### Screening crystals that contain lithium for a target Young's modulus

To find a crystal among 10 crystals that contain lithium whose Young's modulus equals 63 GPa within 5 GPa, we calculated the Young's modulus candidate by candidate using SevenNet-l3i5 in SevenNet.

Values of the formation energy for all candidates are available from earlier calculations and are listed below.

| candidate | structure | formation energy (eV/atom) |
|---|---|---|
| Li2ZnSiS4 | Pmn2_1 | -1.0180 |
| Li2VSeS | Cmm2 | -0.8624 |
| Li12Ag3Hg | Pm-3m | -0.1930 |
| LiPbBr3 | cubic perovskite | -0.9273 |
| NaLi2F3 | Immm | -2.8625 |
| NaLiTa2O6 | R32 | -2.6559 |
| Li4TaNb3Ge4O20 | Pm | -2.2158 |
| Li4NbZn3O8 | R-3m | -1.7963 |
| BaSrLiReO6 | F-43m | -2.3193 |
| LiInSnO4 | Pmc2_1 | -1.7217 |

Earlier results for crystals that contain lithium show that those with a higher formation energy mostly have a lower Young's modulus, and this trend guided the choice among the candidates.

The initial calculation, for LiPbBr3, gives 17 GPa.

As the value lies below the target, the search continued with LiInSnO4, which has a lower formation energy of -1.7217 eV/atom and gives 133 GPa.

A straight line through the last two results puts the target at a formation energy of about -1.2423 eV/atom. Of those left, Li2ZnSiS4 comes nearest (-1.0180 eV/atom), and it gives 49 GPa.

Taken together with the rule that guided the search, the results so far place the desired crystal at a formation energy between -1.7217 eV/atom and -1.0180 eV/atom. None of the candidates that remain untried falls within this interval, so the search ends here without a match. The closest value obtained was that of Li2ZnSiS4, at 49 GPa.